# Finding the pressure at which Pt3Sn (Cu3Au type) reaches a given density

Consider Pt3Sn (Cu3Au type). Calculations with PET-OMAD-S in UPET are used to find the pressure at which its density equals 18.56 g/cm³, to within 0.03 g/cm³. Only the settings 0, 2, 4 and 8 GPa are open to calculation, so the search proceeds over this list alone.

Our first run is made at 0 GPa, and it gives 18.22 g/cm³. So far the value is too low. Since pressure raises the density, the next setting should lie on the side that corrects this, and we therefore try 2 GPa, which gives 18.39 g/cm³. The straight line through the two latest runs meets the target at about 4.0 GPa. Taking the nearest available setting, 4 GPa, we find 18.56 g/cm³. That is close enough to 18.56 g/cm³ to meet the tolerance, and the search is therefore finished.

The table below lists all the runs described above, in the order in which they were made.

```
pressure (GPa)	density (g/cm³)
0	18.22
2	18.39
4	18.56
```